The density of Mg2Si (antifluorite) is to be brought to 3.603 g/cm³, within 0.200 g/cm³, by varying the share of Mg replaced by Zn. Each run is an LDA calculation in SIESTA. Runs are possible only at the following settings: 0, 25, 50, 87.5 and 100 %.

A first run at 25 % yields 2.760 g/cm³. Since the value is too low and the direction is not yet known, the next run is at 0 %. It gives 2.037 g/cm³. A straight line through the last two runs reaches the target at about 54 %. The nearest available setting is 50 %, which gives 3.634 g/cm³. The target 3.603 g/cm³ is met within the tolerance, and the search ends.